### Matching the mean nearest-neighbour distance of Al3Ga4P7 (R3m) to a target by changing the biaxial strain in the (0001) plane

We search for the biaxial strain in the (0001) plane that brings the mean nearest-neighbour distance of Al3Ga4P7 (R3m) to 2.3862 Å ± 0.0004 Å. All runs use PBE in VASP 6.6.1. Only the settings -1, 0, +1 and +2 % can be used.

The search begins at 0 %, which gives 2.3822 Å. So far the value is too low. We know that stretching a crystal usually moves its atoms apart. The search therefore moves to +2 % and obtains 2.3870 Å.

The target is bracketed by 0 % and +2 %. A run at +1 %, in between, gives 2.3860 Å. This is within the tolerance, so the search ends.